Finding the strain along [100] under uniaxial stress at which Al3InP4 (Amm2) reaches a target band gap

For Al3InP4 (Amm2), the aim is to find the strain along [100] under uniaxial stress at which the band gap comes to 1.565 eV, within 0.006 eV, using revPBE+D3(BJ) calculations in Quantum ESPRESSO. Prior to the calculations reported here, each structure was relaxed with PBE. Within this work, runs are possible at 0, +0.75, +1.5 and +2.25 % and at no other settings.

With 0 % as the first setting, the result is 1.502 eV. Because the opening run already used the outermost setting and came out too low, the search could move in one direction only. The next run used +1.5 %, with the result 1.629 eV. Linear estimation from the last two runs gives about +0.74 %. Of the available settings, +0.75 % lies nearest, and it yields 1.567 eV. Since this result is close enough to the target of 1.565 eV, the search ends.

In the table below, the runs described above appear in the order in which they were carried out.

```
strain (%)  band gap (eV)
0                   1.502
1.5                 1.629
0.75                1.567
```